Searching among crystals that contain magnesium for a given band gap

We are given 13 crystals that contain magnesium and wish to find one whose band gap lies within 0.09 eV of 2.33 eV. The band gap is computed for a single candidate at a time, with PBE in CP2K 2026.2. We begin with the formation energy of each candidate, known from previous calculations and set out below.

| candidate | structure | formation energy (eV/atom) |
|---|---|---|
| MgPb2Se2S | P-3m1 | −0.76 |
| MgInSn2 | Heusler | 0.01 |
| Mg3ZnCd8Pd2Pt2 | Fmm2 | −0.22 |
| MgPd3 | Cmmm | −0.44 |
| Mg2ZnO3 | Cmc2_1 | −2.15 |
| MgPbO2 | P4/nmm | −1.51 |
| MgZn2O3 | P2/m | −1.72 |
| BaSrMg4P4 | P-3m1 | −0.94 |
| YMg2VO6 | Cc | −2.61 |
| MgHfB2O6 | R-3 | −2.83 |
| MgPb3Se4 | R-3m | −0.70 |
| MgCd2SnS4 | Pmm2 | −0.69 |
| Mg6BiSbAs2 | Fmm2 | −0.36 |

For crystals that contain magnesium, earlier results indicate that the band gap is mostly smaller where the formation energy is higher. We let this steer the search. We begin with MgInSn2, and its band gap is found to be 0.00 eV. The target has not been reached, and so the next choice is MgPbO2, with a lower formation energy (−1.51 eV/atom). This gives 1.69 eV. Drawing a straight line through the two most recent results, we expect the target near a formation energy of −2.09 eV/atom. The closest remaining candidate is Mg2ZnO3, at −2.15 eV/atom, which yields 2.36 eV. This crystal is therefore the one we wanted, found after three runs.